Which of 9 sheets that contain zirconium has a work function of 5.1 eV, within 0.1 eV? The work function is calculated for one candidate at a time with LDA in CP2K.

The table below lists the mean nearest-neighbour distance of each candidate, as known from earlier calculations.

| candidate | form | mean nearest-neighbour distance (Å) |
|---|---|---|
| ZrCl | parallel, Cl over Cl | 2.5856 |
| ZrTiSnTe6 | single layer | 2.8006 |
| ZrTiTe4 | 2 layers | 2.7705 |
| ZrTiP2Br2 | single layer | 2.4740 |
| ZrTiBr2 | single layer | 2.6526 |
| ZrTiTe2Se2 | single layer | 2.6322 |
| ZrSnSe3S | single layer | 2.5954 |
| ZrTiSe4 | 2 layers | 2.5544 |
| ZrTiSn2S8 | single layer | 2.4422 |

Among sheets that contain zirconium, a larger mean nearest-neighbour distance has in earlier results mostly gone together with a smaller work function. The search draws on this tendency.

1. Starting with ZrTiSe4, we obtain 5.5 eV.
2. Too high a result points to a crystal with a larger mean nearest-neighbour distance. The choice is ZrTiTe2Se2, with 2.6322 Å. It yields 5.2 eV.

The target is reached with ZrTiTe2Se2, which gives 5.2 eV.